# A crystal with the wanted maximum zone-centre phonon frequency without LO shift among crystals that contain germanium

This report tracks a search among 11 crystals that contain germanium for a maximum zone-centre phonon frequency without LO shift of 248.9 cm⁻¹ within 10.0 cm⁻¹, using PET-MAD-S 1.6 in UPET 0.3.1, one candidate per run. The candidates and their known mean atomic masses are listed below.

| candidate | structure | mean atomic mass (u) |
|---|---|---|
| Ta2GeSn | P-6m2 | 138.3 |
| GeSn2C | P-4m2 | 80.5 |
| NbW2SiGe5 | Cm | 94.6 |
| TaWGe4 | P4/mmm | 109.2 |
| Ge4Sn | I-4m2 | 81.8 |
| SiGe2P4 | P2_1/m | 42.5 |
| LaYPt4Ge4 | P4mm | 129.9 |
| Zr3Ge4Sn | P3m1 | 85.4 |
| MgGeAs2 | I-42d | 61.7 |
| Si3GeSnC3 | Pm | 39.0 |
| VW2Si4Ge2 | Fmmm | 75.1 |

Among crystals that contain germanium, a higher mean atomic mass has mostly gone with a lower maximum zone-centre phonon frequency without LO shift in earlier results, and the choice follows this.

The first candidate is Ta2GeSn, with a maximum zone-centre phonon frequency without LO shift of 225.6 cm⁻¹.

This is too low, so next is a crystal with a lower mean atomic mass: TaWGe4, with 109.2 u. It gives 246.2 cm⁻¹.

That matches the target of 248.9 cm⁻¹, so this crystal is the one sought. The search ends after two runs.